Sought among 11 crystals that contain nitrogen: a density of states near the Fermi level of 0.532 states/eV per atom, within 0.020 states/eV per atom. Candidates are calculated one at a time with BLYP in Quantum ESPRESSO 7.5. Prior structure relaxation: PBEsol. Already known mean atomic mass per candidate:

\begin{tabular}{lrr}
\hline
candidate & structure & mean atomic mass (u) \\
\hline
TaN & WC type & 97.5 \\
Al2In3Sb4N & R3m & 89.9 \\
TiV2MoN4 & P3m1 & 37.7 \\
Ti2NO & R-3m & 31.4 \\
Nb2VN3 & I4/mmm & 46.5 \\
GaInAsN & Pmm2 & 68.4 \\
HfWN2 & P-3m1 & 97.6 \\
Nb2MoN3 & I4/mmm & 54.0 \\
MoN & WC type & 55.0 \\
Nb2CN & R-3m & 53.0 \\
TiNb2MoN4 & P3m1 & 48.2 \\
\hline
\end{tabular}

Previous results for crystals that contain nitrogen mostly pair a higher mean atomic mass with a lower density of states near the Fermi level, and candidates are chosen accordingly.

First candidate: Nb2VN3, 0.602 states/eV per atom. The value is above the target, so the next candidate has a higher mean atomic mass. This is MoN (55.0 u), which gives 0.547 states/eV per atom. Close enough to 0.532 states/eV per atom, so this is the crystal sought.